This section finds the pressure that gives Rb4PCl (P-6m2) a volume per atom of 31.0 Å³, within 0.2 Å³. All runs used PBEsol as implemented in VASP. Only 0, 0.5, 1 and 2 GPa are available as settings for the runs.

The first run, at 0 GPa, gives 34.9 Å³. It is known that pressure lowers the volume per atom. The result so far was too high, so the next setting was 0.5 GPa. This gave 33.6 Å³. We went further in the same direction, to 1 GPa. This gives 32.6 Å³. A straight line through the last two runs points to about 1.80 GPa. The run at 2 GPa, the nearest setting, gives 30.9 Å³. This meets the target within the tolerance. The search required four runs.